For AlPd (CsCl type), the aim was to find the pressure at which the volume per atom came to 13.3 Å³, to within 0.1 Å³. This was done by calculations with rSCAN, using GPAW. Only the settings 0, 5, 10 and 20 GPa were open to calculation.

A first run was made at 0 GPa. It gave 14.3 Å³. The value obtained so far was too high. Since pressure lowers the volume per atom, the next run used 5 GPa, which gave 13.9 Å³. By a linear estimate through the last two points, the target lay at about 12.5 GPa. At 10 GPa, the nearest setting that could be used, the result was 13.5 Å³. Since the last step had moved toward the target without reaching it, the search went on to 20 GPa. This gave 13.0 Å³. Neither of the neighbouring settings 10 GPa and 20 GPa gave a result within the tolerance, although the target of 13.3 Å³ lay between them. Of the two, 10 GPa was closer, with 13.5 Å³. By a straight line between the results, the target corresponded to about 14.0 GPa.